The question is which share of Se replaced by S brings the maximum zone-centre vibration frequency of AlAgSe2 (I-42d) to 419.31 cm⁻¹, within 4.00 cm⁻¹. It is answered with HSE06 in the unnamed code. Values are available at 0, 25, 50, 75 and 100 %. Other settings have no entries.

Run 1 is at 75 %. The result is 436.98 cm⁻¹. This is above the target, and the direction is not yet known. The next run is at 25 % and gives 419.16 cm⁻¹.

That is within the tolerance. In total the search took two runs. For exactly 419.31 cm⁻¹, interpolation between the runs gives about 25.4 %.